Search log for Pb4Se3S (P4/mmm): which strain along [001] under uniaxial stress gives a band gap of 0.40 eV, with a tolerance of 0.01 eV? Each point is an HSE06 calculation in PySCF. Structures were relaxed beforehand with PBEsol. Available settings for the runs: -4.5, -3, -1.5 and 0 %, and no others.

Run 1, at 0 %, comes out at 0.51 eV. With the starting run at the edge of the range and its value too high, all remaining candidates lie on one side. Result for -1.5 %: 0.47 eV. Drawing a straight line through the two latest results puts the target at about -4.1 %, so -4.5 % is used as the nearest available setting. Result: 0.30 eV. The target should fall at about -2.7 %, going by a straight line through the last two runs. -3 % is the nearest available choice and gives 0.40 eV. Close enough to 0.40 eV. Done after four runs.